Which pressure gives CaCO3 (Ama2) a density of 2.81 g/cm³, within 0.02 g/cm³? Runs with PBE in VASP are used to find it. Runs are available only at 0, 2.5, 5 and 10 GPa.

Run one is at 2.5 GPa and gives 2.71 g/cm³. The last result was too low. The next setting was chosen on the side indicated by a known effect. That effect is that pressure raises the density. With 10 GPa, the value is 3.03 g/cm³.

A linear estimate from the last two runs puts the target near 4.8 GPa. The closest setting is 5 GPa, which gives 2.82 g/cm³. The target of 2.81 g/cm³ is reached within the tolerance. The search ends here after three runs.